Selecting from crystals of space group I4/mmm by formation energy

This section searches 13 crystals of space group I4/mmm for one with a formation energy of -0.62 eV/atom, within 0.09 eV/atom, calculating one candidate at a time with PBEsol in VASP 6.6.1. Listed below is the mean nearest-neighbour distance for each candidate, as found in earlier calculations.

\begin{tabular}{lr}
\hline
candidate & mean nearest-neighbour distance (Å) \\
\hline
HfTi2CN2 & 2.11 \\
ZrNb2CN2 & 2.20 \\
CuAgSn & 2.69 \\
Zr2TiN2O & 2.17 \\
VO2 & 1.76 \\
Ce2MnN2Cl2 & 2.37 \\
BaBe2Sb2 & 2.73 \\
ThMn2Si2 & 2.50 \\
NaFe2Sb2 & 2.70 \\
BaIr2P2 & 2.55 \\
Cd3Te2Se & 2.87 \\
Ba4TiRuSn2O12 & 2.17 \\
HfAl2CN2 & 1.99 \\
\hline
\end{tabular}

In earlier results for crystals of space group I4/mmm, those with a larger mean nearest-neighbour distance were mostly the ones with a higher formation energy. This is used to pick the next candidate.

A first calculation, for VO2, yields a formation energy of -2.37 eV/atom.

With the value below the target, ThMn2Si2 is tried next for its larger mean nearest-neighbour distance of 2.50 Å. The result is -0.65 eV/atom.

The target of -0.62 eV/atom is met within the tolerance by this crystal, and no further candidates are needed.